A target minimum direct gap among crystals of space group C2/c

Below, 12 crystals of space group C2/c are examined one at a time until one has a minimum direct gap within 0.100 eV of 2.590 eV. Each minimum direct gap is calculated with PBE in the unnamed plane-wave code. Earlier calculations give the formation energy for every candidate, as shown in the following table.

```
candidate	formation energy (eV/atom)
KFeTe2	-0.4720
GaAuS3	-0.1889
YTaO4	-3.2572
Li2SnO3	-1.8569
ScAlO3	-3.1483
InAuS3	-0.2195
CsBiO2	-1.3272
NaBiO2	-1.3521
ScTaO4	-3.1244
FeHO2	-1.1077
ScGaInN3	-0.4396
CaGa4O7	-2.0757
```

For crystals of space group C2/c, earlier results suggest that a higher formation energy usually comes with a smaller minimum direct gap, and the search follows this. We start with KFeTe2. Its minimum direct gap is 0.425 eV. Too low. Moving to a lower formation energy, the search takes CaGa4O7, at −2.0757 eV/atom, which returns 2.535 eV. This is the crystal we were looking for, and the search ends here.